## Search over share of Se replaced by Te for a chosen lattice parameter a of Sb2Se3 (single layer)

The target was a lattice parameter a of 4.16 Å for Sb2Se3 (single layer), within 0.01 Å, reached by varying the share of Se replaced by Te. The calculations used PBEsol in VASP 6.6.1. Runs were possible only at 0, 33.3, 66.7, 83.3 and 100 %.

Run 1 was made at 100 % and gave 4.22 Å. The search opened at an extreme setting. The value there exceeded the target, so the next run moved inward to 83.3 %, which yielded 4.19 Å. The last two results, joined by a straight line, pointed to about 67 %. The nearest setting was 66.7 %, which gave 4.16 Å. The result fell inside the tolerance, so no further runs were made. The search took three runs.